**Finding the share of I replaced by F that gives NaI (rock salt) the wanted band gap**

At which share of I replaced by F does the band gap of NaI (rock salt) reach 6.23 eV, within 0.20 eV? I answer this question with HSE06@PBE calculations in GPAW. The geometries were fixed in advance by a relaxation with PBEsol, and these calculations used them as they were. I can only run the calculation at the following settings: 0, 25, 50, 75 and 100 %.

At 100 % the calculation gives 8.54 eV. At the extreme setting I started from, the result was too high. With just one direction left open, 75 % is next, and it gives 6.18 eV. The run at 75 % gives 6.18 eV and so meets the target. I stop here. To hit 6.23 eV exactly, interpolation between the runs points to about 75.5 %.